This search finds the biaxial strain in the (001) plane that brings the c-axis Drude plasma energy of LiAl (Fd-3m) to 2.18 eV, with a tolerance of 0.02 eV. All runs were done with r2SCAN in the unnamed code. Only the settings -2, -1, +1 and +2 % can be used here, so any value in between has to be judged from these runs.

We start at +1 %. This gives 2.21 eV. Since the value is too high and one run says nothing about direction, we add a run at -1 %, which yields 2.77 eV.

The last step went the wrong way, so the next run is at +2 %, on the other side. It gives 2.17 eV. This is acceptably close to the target of 2.18 eV, so the search is complete.